We ask at which pressure the lattice parameter a of BN (zinc blende) reaches 3.6108 Å, within 0.0010 Å, and answer this with calculations using PBE+D3 in GPAW 26.7.0. Only the settings 0, 2, 4 and 6 GPa enter the calculations, so the answer must come from among them.

The first run, at 2 GPa, gives 3.6084 Å.

The search now has a value that is too low. Because pressure usually shortens the lattice parameters, it turns to 0 GPa, and this run produces 3.6147 Å.

No available setting meets the target. The target of 3.6108 Å lies between the results for 0 GPa and 2 GPa, which are neighbours, and 2 GPa comes closest with 3.6084 Å. Linear interpolation between them places the target near 1.2 GPa.